# Finding the biaxial strain in the (0001) plane that gives LaCl3 (P6_3/m) a chosen band gap

Goal: a band gap of 6.759 eV for LaCl3 (P6_3/m), within 0.004 eV, by choosing the biaxial strain in the (0001) plane. Method: HSE06@PBE, run in GPAW 26.7.0. Structure relaxation was done separately, with PBEsol. Only the settings -2.4, -1.6, -0.8 and 0 % are open to us.

The starting point is 0 %. There the value is 6.732 eV.

The first run used an extreme setting. Its value is too low. Only settings on one side remain. The next run uses -0.8 %. It gives 6.759 eV.

This falls within the tolerance. No further runs are needed.